We seek the biaxial strain in the (100) plane at which WSi2 (I4/mmm) has a density of 9.81 g/cm³, to within 0.01 g/cm³, and we use PET-OMat-S in UPET 0.3.1 to find it. Our calculations admit no settings other than -2.25, -1.5, -0.75 and 0 %.

We start the search at 0 %, which gives 9.71 g/cm³. So far the value is too low. Given that stretching a crystal usually lowers its density, the search turns to −1.5 %, where the calculation yields 9.91 g/cm³. A straight line through the two latest runs meets the target near −0.75 %. The closest setting on offer is −0.75 %. It returns 9.81 g/cm³. Here the result reaches the target of 9.81 g/cm³ within the tolerance, and the search ends.

All runs from the preceding discussion appear in the table below in the order of their execution.

| strain (%) | density (g/cm³) |
|---|---|
| 0 | 9.71 |
| −1.5 | 9.91 |
| −0.75 | 9.81 |